This section concerns the share of Ga replaced by In needed for the formation energy of GaAlN2 (Cm) to reach -0.7008 eV/atom, within a tolerance of 0.0200 eV/atom. I ran PBE calculations in the unnamed plane-wave code at successive settings. Calculations can be carried out only at the following settings: 0, 33.3, 66.7 and 100 %.

I began at 0 % and obtained -0.9051 eV/atom.

My first run, at an end of the range of settings, fell short of the target. With every remaining setting on one side of it, I continued with 66.7 % and obtained -0.7070 eV/atom. This lies within the tolerance around the target of -0.7008 eV/atom, so I ended the search after two runs.